Setting the biaxial strain in the (0001) plane to reach a wanted band gap for GaIn3Se2S2 (R3m)

In this exercise we ask at which biaxial strain in the (0001) plane the band gap of GaIn3Se2S2 (R3m) reaches 0.42 eV, within 0.01 eV. We answer it with PBE+D3(BJ) calculations in VASP. The available settings are limited to 0, +1, +2 and +3 %.

Run one is at 0 % and yields 0.52 eV. We began at one end of the range and got a value above the target. The search can only continue in one direction now. Trying +1 % gives 0.42 eV. We are within the tolerance now, and the search stops.